Using PET-MAD-S 1.6 in UPET, we determine at which strain along [001] under uniaxial stress the density of In2BSb3 (Imm2) comes to 5.952 g/cm³, within 0.005 g/cm³. Calculations are available only at the following settings: -2.4, -1.2, 0, +1.2 and +2.4 %.

The first run, at 0 %, gives 5.933 g/cm³. The value so far is too low. Since stretching a crystal usually lowers its density, the next setting to try is -2.4 %, which gives 5.977 g/cm³. From the last two runs, a linear estimate places the target at roughly -1.0 %. The next run is at -1.2 %, the closest available setting, and yields 5.955 g/cm³. That result is close enough to the target of 5.952 g/cm³, and no further runs are needed.

The table below lists every run described above, in the order in which it was carried out.

| strain (%) | density (g/cm³) |
|---|---|
| 0 | 5.933 |
| -2.4 | 5.977 |
| -1.2 | 5.955 |